**The thickness of a film with (11-20) faces that gives InAlSb2 (R3m) a chosen ionisation energy**

The question here is at which thickness of a film with (11-20) faces the ionisation energy of InAlSb2 (R3m) reaches 4.733 eV, within 0.010 eV. It is answered with PBEsol calculations in VASP 6.6.1. For this question the available runs cover 4.5, 6.7, 9 and 11.2 Å only.

Starting at 9 Å, the calculation gives 4.774 eV. This is too high, and since a single run does not show which way to go, a second one is made at 6.7 Å, giving 4.789 eV. The value moved in the wrong direction, so the search turns around to 11.2 Å, which yields 4.730 eV. This result lies within the tolerance, and the search ends.